The aim was to find the thickness of a film with (010) faces at which the surface energy of NbWMo (Fmm2) reached 2.764 J/m², within 0.009 J/m². Calculations with MACE-MPA-0 in MACE were used. Runs were possible only at 4.5, 6.8, 9 and 11.3 Å.

The first run, at 11.3 Å, gave 2.812 J/m². An initial value above the target, obtained at the limit of the range, left settings on only one side to try. Next was 9 Å: 2.786 J/m². Since the last step had not gone far enough, the search continued to 6.8 Å, which gave 2.763 J/m². This was within the tolerance, and the search for 2.764 J/m² ended after three runs.